The lattice parameter b of Si7Ge (Pmm2) is to be brought to 7.6887 Å, within 0.0060 Å, by choosing the pressure. Calculations use PET-OMat-S in UPET 0.3.1. Only the settings 0, 1, 2, 3 and 4 GPa are available for calculation.

At 2 GPa, the first run yields 7.7159 Å.
The last result was too high. The relevant physical fact is that pressure usually shortens the lattice parameters. Accordingly, 4 GPa was chosen next. This run gave 7.6617 Å.
A straight line through the last two runs reaches the target at about 3.0 GPa. The nearest available setting is 3 GPa, which gives 7.6883 Å.
This result matches the target of 7.6887 Å within the tolerance. The search ends here, after three runs.